We have 15 crystals of space group P4/mmm and want the one whose longitudinal speed of sound is 6.034 km/s, give or take 0.200 km/s. Using PBE in VASP, we compute the longitudinal speed of sound candidate by candidate. For reference, these are the mean nearest-neighbour distances of the candidates from earlier calculations.

\begin{tabular}{lr}
\hline
candidate & mean nearest-neighbour distance (Å) \\
\hline
Zr2CuOs & 2.8381 \\
CsCaIBr2 & 3.1726 \\
LuYN2 & 2.4153 \\
ZrTaC2 & 2.2824 \\
TaNbSi2 & 2.5726 \\
WSiGe & 2.6479 \\
CaSnSO2 & 2.3102 \\
CuAu & 2.7400 \\
Sr2ZrPbO6 & 2.2694 \\
Ba2Sn3PbO9 & 2.2482 \\
ZrHfN2 & 2.2814 \\
MgSnS2 & 2.7908 \\
CsTlI2 & 3.8320 \\
Ba2NbAlO6 & 2.1522 \\
NbCoRu2 & 2.6964 \\
\hline
\end{tabular}

Among crystals of space group P4/mmm, a larger mean nearest-neighbour distance mostly goes with a lower longitudinal speed of sound, according to earlier results. That helps us pick the next candidate. Our first calculation, for CsTlI2, gives 1.856 km/s. The value is too low. Going to a smaller mean nearest-neighbour distance, the next candidate is WSiGe at 2.6479 Å, giving 6.109 km/s. So this is the crystal we wanted, and the search ends here.